Tuning the in-plane Young's modulus of Ga2TeSe (single layer) by share of Se replaced by S

For Ga2TeSe (single layer), the share of Se replaced by S that gives an in-plane Young's modulus of 66.3 N/m, within 0.1 N/m, is sought with PBEsol calculations in GPAW 26.7.0. The search is limited to runs at 0, 33.3, 66.7 and 100 %.

The first run, at 66.7 %, gives 65.4 N/m. That is too low, and one run does not show which way to go. A second run at 33.3 % gives 64.5 N/m. The value moved away from the target, so the search turns to 100 %: 66.3 N/m. That is close enough to 66.3 N/m, within tolerance, so no further run is made.